## Reaching a chosen volume per atom in ZnCr2O4 (spinel) by adjusting biaxial strain in the (001) plane

Our aim is to tune the biaxial strain in the (001) plane until the volume per atom of ZnCr2O4 (spinel) equals 10.406 Å³ within 0.020 Å³, with every step computed using PBEsol in the unnamed code. Runs can be made at -2.4, -1.2, 0, +1.2 and +2.4 %, but not at values in between or beyond these.

We begin at −2.4 %, where the calculation yields 9.990 Å³. The result up to this point is too low. It is known that stretching a crystal usually gives it more volume, so the setting has to be shifted accordingly, and with 0 % the calculation gives 10.215 Å³. The linear estimate based on the two most recent runs is about +2.0 %. Since +2.4 % is the nearest setting available, we calculate there and find 10.416 Å³. The result is close enough to the target value of 10.406 Å³ to fall within the tolerance, and the search is complete after three runs.

For reference, every run discussed so far is collected in the following table, in the order in which it was carried out.

```json
[
  {"strain (%)": -2.4, "volume per atom (Å³)": 9.990},
  {"strain (%)": 0, "volume per atom (Å³)": 10.215},
  {"strain (%)": 2.4, "volume per atom (Å³)": 10.416}
]
```